The question: at which biaxial strain in the (001) plane does the density of InAlSb2 (P-4m2) reach 5.01 g/cm³, within 0.01 g/cm³? Calculations with TPSS in VASP 6.6.1 answer it. Runs are available only at -2.25, -1.5, -0.75 and 0 %.

At 0 %, the first run yields 4.90 g/cm³.

So far the value is too low. We know that stretching a crystal usually lowers its density. The search therefore moves to −0.75 %. The result is 4.93 g/cm³.

A linear estimate from the last two runs points to about −2.75 %. The closest setting we can use is −2.25 %. The result there is 5.01 g/cm³.

The target was 5.01 g/cm³. This result lies within the tolerance, so we stop after three runs.